Question: which of 8 crystals that contain silver has a minimum optical phonon frequency of 98.2 cm⁻¹, within 2.0 cm⁻¹? The minimum optical phonon frequency is calculated with PBEsol in VASP, one candidate at a time. Earlier calculations give the mean nearest-neighbour distance of each candidate:

```
candidate	structure	mean nearest-neighbour distance (Å)
BaAgAs	P-6m2	2.8951
Li2AgCl3	Immm	2.5425
InAg3	Cu3Au type	2.9273
LiAg2Sb	Heusler	2.8736
AgRu	P4/mmm	2.6157
Cu2AgIr	P4/mmm	2.5887
CoAgO2	P6_3/mmc	1.9484
Ca3Ag3BiP2	P-6	2.7874
```

The choice follows a trend seen in earlier results for crystals that contain silver. There, a larger mean nearest-neighbour distance mostly means a higher minimum optical phonon frequency.

1. Ca3Ag3BiP2 is calculated first. It gives 62.6 cm⁻¹.
2. Below the target. A larger mean nearest-neighbour distance is needed, so InAg3 comes next, with 2.9273 Å. Its result is 97.2 cm⁻¹.

This is the crystal searched for. The search ends.